## Search over biaxial strain in the (001) plane for a target strain normal to the plane of SiGeO4 (Cc)

Calculations with PBE in GPAW 26.7.0 are used to find the biaxial strain in the (001) plane at which the strain normal to the plane of SiGeO4 (Cc) comes to 0.41 %, within 0.04 %. Calculations can be carried out only at the following settings: -1.6, -0.8, +0.8 and +1.6 %.

A first run was made at −0.8 %, giving 0.19 %.
It is known that a crystal that is stretched in a plane usually gets thinner across it. As the current value is too low, −1.6 % is chosen for the next run, and a value of 0.43 % is obtained.
This agrees with the target of 0.41 % within the tolerance. The search is therefore completed, after two runs.